The target is a mean nearest-neighbour distance of 2.5957 Å for ZrSi (Pnma), to within 0.0010 Å. The setting varied is shear strain between [010] and [100], and each run uses PET-OMat-S in UPET 0.3.1. Runs exist for 0, +1.12, +2.25 and +3.38 % only.

The search begins at 0 %, with a result of 2.6042 Å. Too high a value at the very first setting, which lies at one end of the range, leaves settings on one side only. Of these, +1.12 % is tried next and gives 2.5952 Å. That result meets the target of 2.5957 Å within the tolerance, so no further runs are needed. An exact value of 2.5957 Å corresponds, by interpolation, to about +1.06 %.